Among 10 crystals that contain aluminium we look for a crystal whose mean nearest-neighbour distance is 2.712 Å to within 0.030 Å. Each candidate is calculated separately with PET-OMat-S, using UPET.

Known mean atomic masses of the candidates:

\begin{tabular}{lr}
\hline
candidate & mean atomic mass (u) \\
\hline
AlGa3Sb2As2 (P1) & 78.7 \\
Al4PN3 (P-43m) & 22.6 \\
Ta6AlGa (Pm-3) & 147.8 \\
MgAl4As4Se (R3m) & 51.1 \\
Al11InO17 (P6\_3/mmc) & 23.6 \\
Al7Cu (C2/m) & 31.6 \\
Sc3AlC (Pm-3m) & 34.8 \\
ScAl5N6 (P-4m2) & 22.0 \\
Al5GaAs5P (Pmm2) & 50.9 \\
Ba2AlPSe6 (P4/mmm) & 80.6 \\
\hline
\end{tabular}

Earlier results for crystals that contain aluminium show that those with a higher mean atomic mass mostly have a larger mean nearest-neighbour distance. This guides the choice of candidates.

The calculation for Sc3AlC, the first candidate, gives a mean nearest-neighbour distance of 2.442 Å. The result is below the target. The next candidate should have a higher mean atomic mass, and Ba2AlPSe6 (mean atomic mass 80.6 u) gives 2.729 Å. This matches the target of 2.712 Å within the tolerance. The crystal sought has been found.